For WMo3Te8 (Imm2), which pressure brings the mean nearest-neighbour distance to 2.7512 Å, give or take 0.0020 Å? We find out by running optB88-vdW in CP2K. Keep in mind that the runs are limited to 0, 1.5, 3, 4.5 and 6 GPa.

A first run at 0 GPa comes out at 2.7688 Å.
We are too high at the moment. Recall that pressure usually brings the atoms closer together. Following that, we try 3 GPa next, which gives 2.7504 Å.
That is within the tolerance, so the search ends here after two runs.